The goal is the strain along [0001] under uniaxial stress at which Al3AsPN (P3m1) has a transverse strain of -0.299 %, to within 0.060 %. Each run uses LDA in CP2K. The choice of setting is limited to -2.4, -1.2, +1.2 and +2.4 %.

At -2.4 %, the result is 0.619 %. Current value: too high. Because a crystal that is stretched in one direction usually shrinks across it, we move to +1.2 %. Result: -0.297 %. The target is -0.299 %, and this result lies within the tolerance. We stop here.